### Search over strain along [100] under uniaxial stress for a chosen volume per atom of Pt2TeSeS2 (Cm)

The target was a volume per atom of 18.96 Å³ for Pt2TeSeS2 (Cm), within 0.02 Å³, reached by varying the strain along [100] under uniaxial stress. The calculations used LDA in Quantum ESPRESSO 7.5. Runs were possible only at -3, -2, -1 and 0 %.

The search started at 0 %, which gave 19.10 Å³. It is known that stretching a crystal usually gives it more volume. Because the current value was too high, -2 % was chosen next. It gave 18.86 Å³.

A straight line through the two latest runs gave about -1.2 % for the target, so the next run was at -1 %, the closest available. It gave 18.97 Å³. This was within the tolerance, and the search for 18.96 Å³ ended after three runs.